From 13 films with (110) faces, a crystal with a surface energy of 2.08 J/m², within 0.08 J/m², was sought. Each candidate was calculated individually with PET-MAD-S 1.6 in UPET. The table below gives the mean nearest-neighbour distance for each candidate, as obtained in previous calculations.

```
candidate,crystal structure,film,mean nearest-neighbour distance (Å)
GaBi(110),zinc blende,13.4 Å,2.7432
W(110),bcc,4.5 Å,2.6108
LiCdAg2(110),P4/mmm,6.8 Å,2.7143
Ga2InN3(110),Cmc2_1,9.9 Å,1.9412
LaB5C(110),P4mm,11.8 Å,1.8169
Cu2AgPt(110),Pmm2,8.8 Å,2.5929
Pb2SeS(110),P4/mmm,6.0 Å,2.7252
Pb4TeSe2S(110),P4mm,6.1 Å,2.7825
ZrSnSe4(110),Imma,8.2 Å,2.5812
ScBi(110),rock salt,14.7 Å,2.9662
Hf3TiC4(110),P4/mmm,11.4 Å,2.2117
Pd(110),fcc,8.4 Å,2.6967
CoSbO4(110),Imma,4.2 Å,1.8807
```

Earlier results for films with (110) faces showed that those with a larger mean nearest-neighbour distance mostly had a lower surface energy. This guided the choice of candidates. Starting with Pb2SeS(110), we obtained 0.14 J/m². The result was too low, so a crystal with a smaller mean nearest-neighbour distance was chosen next: Ga2InN3(110), with a mean nearest-neighbour distance of 1.9412 Å. It gave 1.71 J/m². As the last result was too low, the search moved to a smaller mean nearest-neighbour distance and took LaB5C(110) (1.8169 Å), giving 2.07 J/m². This matched the target of 2.08 J/m² within the tolerance, so this crystal was the one being looked for.